# A crystal with the wanted change in volume per atom among point defects in crystals that contain selenium

Which of 13 point defects in crystals that contain selenium has a change in volume per atom of 0.7 %, to within 0.1 %? I answer it with MACE-MPA-0+D3(BJ) in MACE, one candidate after another.

From earlier calculations, the candidates have the following values of distance to the site's neighbours.

<table>
<tr><th>candidate</th><th>crystal structure</th><th>defect</th><th>mean distance to neighbours (Å)</th></tr>
<tr><td>Sn3Se2S4</td><td>P-3m1</td><td>25% I</td><td>3.0365</td></tr>
<tr><td>Ga6In2TeSe7</td><td>P3m1</td><td>16.7% Sn</td><td>2.7682</td></tr>
<tr><td>Mo2TeSe3</td><td>P3m1</td><td>S-doped, cell of 24 atoms</td><td>2.4209</td></tr>
<tr><td>GaInSe2</td><td>P-3m1</td><td>Ge-doped, −1.2% biaxial strain in the (0001) plane, cell of 32 atoms</td><td>2.5392</td></tr>
<tr><td>SiSeS</td><td>Pban</td><td>Br-doped, cell of 48 atoms</td><td>2.4229</td></tr>
<tr><td>TiSnSeS3</td><td>P3m1</td><td>Nb-doped, cell of 24 atoms</td><td>2.4853</td></tr>
<tr><td>Mo4Se5S3</td><td>P3m1</td><td>N-doped, cell of 36 atoms</td><td>2.0359</td></tr>
<tr><td>SnSeS</td><td>P3m1</td><td>Cl-doped, cell of 27 atoms</td><td>2.7832</td></tr>
<tr><td>WMoTe2Se2</td><td>P3m1</td><td>Nb-doped, cell of 24 atoms</td><td>2.6777</td></tr>
<tr><td>GaInSeS</td><td>P-6m2</td><td>Cl-doped, cell of 32 atoms</td><td>2.5189</td></tr>
<tr><td>WSeS</td><td>P-3m1</td><td>I-doped, cell of 24 atoms</td><td>2.7084</td></tr>
<tr><td>Ga4In4Se7S</td><td>P3m1</td><td>8.33% Zn</td><td>2.4642</td></tr>
<tr><td>ZrTiSeS3</td><td>P3m1</td><td>P-doped, cell of 24 atoms</td><td>2.4040</td></tr>
</table>

Among point defects in crystals that contain selenium, a larger distance to the site's neighbours mostly goes with a larger change in volume per atom, according to earlier results. That guides which candidate I try. For S-doped Mo2TeSe3, the first candidate, the change in volume per atom comes out at −0.6 %. The value is too low. Next is Nb-doped WMoTe2Se2, with a larger distance to the site's neighbours of 2.6777 Å, and it gives 0.7 %. This lies within the tolerance, so the search ends with this crystal after two runs.